The aim was to find which of 9 crystals that contain sodium has a density of 3.085 g/cm³ to within 0.100 g/cm³. Candidates were calculated one after another with VASP 6.6.1 at the PBE level.

For each candidate, the mean atomic mass is already known and is given in the table below.

\begin{tabular}{lrr}
\hline
candidate & structure & mean atomic mass (u) \\
\hline
Na2Sr2Te3 & P6/mmm & 86.3 \\
NaTe2 & C2/m & 92.7 \\
NaSnS3 & P6\_3/mmc & 47.6 \\
NaV & rock salt & 37.0 \\
Na3TeH & Pm-3m & 39.5 \\
NaTa3O3 & I4mm & 87.7 \\
NaTiBr3 & cubic perovskite & 62.1 \\
Na3TlCl4 & C2 & 51.9 \\
NaPtI3 & P4/mbm & 119.8 \\
\hline
\end{tabular}

Among crystals that contain sodium, a higher mean atomic mass has been found in earlier results to go mostly with a higher density, and the selection was guided accordingly.

The calculation for Na2Sr2Te3, chosen as the first candidate, yielded 3.670 g/cm³.

The value being above the target, the next candidate was NaTiBr3, which has a lower mean atomic mass (62.1 u). It gave 3.463 g/cm³.

As the value was too high, Na3TlCl4 was taken next because of its lower mean atomic mass of 51.9 u. A value of 3.214 g/cm³ was obtained.

Fitting a straight line to the last two results pointed to a mean atomic mass of about 46.6 u. Next was NaSnS3, with 47.6 u, the nearest available. Result: 3.111 g/cm³.

Since this result lies within the tolerance, the search was concluded with this crystal.